Using VASP 6.6.1 with PBE, the ionisation energy is calculated for one candidate at a time, to find which of 11 films that contain cadmium has a value of 5.477 eV, within 0.030 eV. A separate method, PBEsol, was used to relax the crystal structures before these calculations were made. From previous calculations, the band gap is known for all of the candidates. These values are collected in the table.

```
candidate	crystal structure	film	band gap (eV)
ZnCd2SeS2(010)	Imm2	6.1 Å	1.659
Cd2PI(11-20)	R3m	8.7 Å	1.444
CaCd2As2(11-20)	P-3m1	8.7 Å	0.469
Cd2TeSe(11-20)	R3m	8.9 Å	1.396
Zn2Cd3Se2S3(11-20)	R3m	4.1 Å	2.217
CdSbS2Br(010)	C2/m	7.8 Å	1.864
ZnCd3HgTe5(010)	Cm	9.1 Å	1.321
CdHgTeS(11-20)	–	9 Å, S at the surface	0.592
MgZnCdTe3(10-10)	P6_3mc	11.6 Å	1.610
ZnCdO2(11-20)	P3m1	10.1 Å	0.702
Cd3Te2Se(100)	Imm2	9.0 Å	1.469
```

Previous results for films that contain cadmium indicate that the ionisation energy is mostly higher where the band gap is larger. This relation guided the search.

For the first candidate, ZnCd3HgTe5(010), the calculated ionisation energy is 5.148 eV.

Since the result is below the target, a crystal with a larger band gap is chosen next. This is ZnCd2SeS2(010), whose band gap is 1.659 eV, and it gives 5.476 eV.

This result is close enough to the target of 5.477 eV, so the search ends with this crystal after two runs.